### AlAs (zinc blende): setting the electron affinity by changing the thickness of a film with (110) faces

For AlAs (zinc blende), the thickness of a film with (110) faces is changed until the electron affinity is 4.242 eV, within 0.008 eV. All runs are done with r2SCAN in GPAW. Before these calculations, the structures had been relaxed with PBE. Only the values 4.1, 8.1, 12.2 and 16.2 Å can be sampled in the calculations.

The starting point is 4.1 Å. It gives 3.636 eV. Run one used the outermost setting, and the value came out too low. The remaining settings are all on one side. The search moved to 8.1 Å. This run gave 4.156 eV.

The last step went the right way but not far enough. The next run is at 16.2 Å, further on, and gives 4.267 eV. The runs at 8.1 Å and 16.2 Å lie on either side of the target. The next setting, 12.2 Å, lies between them and gives 4.247 eV. This is within the tolerance of the target. The search ends here.